## Target change in volume per atom among antimony-doped crystals

The aim is to find, among 8 antimony-doped crystals, a crystal whose change in volume per atom is 1.03 % within 0.07 %. Each candidate is calculated in turn with PET-OMAD-S in UPET.

Earlier calculations provide the distance to the site's neighbours for every candidate. The following table collects these values.

```
candidate  crystal structure                                                                defect  mean distance to neighbours (Å)
PtSn2               fluorite                                            Sb-doped, cell of 24 atoms                           2.8158
Pb2SeS                P4/mmm  Sb-doped, +0.75% biaxial strain in the (001) plane, cell of 32 atoms                           3.0513
TiSi                    Pnma                                            Sb-doped, cell of 32 atoms                           2.6838
Ba2Nb5O9              P4/mmm                                            Sb-doped, cell of 32 atoms                           2.2535
Hg2TeS                   R3m                                            Sb-doped, cell of 28 atoms                           2.7009
SiGe                    Imm2     Sb-doped, −1% biaxial strain in the (001) plane, cell of 32 atoms                           2.5922
AlMoGe                P3_212                                            Sb-doped, cell of 27 atoms                           2.7695
Si2Ge                   P3m1                                            Sb-doped, cell of 36 atoms                           2.5956
```

We rely on a trend found in earlier results for antimony-doped crystals. A larger distance to the site's neighbours there mostly comes with a smaller change in volume per atom. This trend informs which candidate to try.

Candidate 1 is Sb-doped PtSn2. Its change in volume per atom is 0.46 %. This result is too low, so the next candidate should have a smaller distance to the site's neighbours. It is Sb-doped Hg2TeS, with a distance to the site's neighbours of 2.7009 Å, and gives −0.64 %. The result for Sb-doped Hg2TeS moved away from the target, against the rule of thumb. The distance to the site's neighbours is therefore not all that counts. Since the value is too low, Sb-doped Ba2Nb5O9 is taken next for its smaller distance to the site's neighbours of 2.2535 Å. The result is 3.51 %. A straight line through the last two results puts the target at a distance to the site's neighbours of about 2.5209 Å. Of the remaining candidates, Sb-doped SiGe comes nearest, with 2.5922 Å. It gives 0.98 %. This crystal meets the target within the tolerance. The search is complete.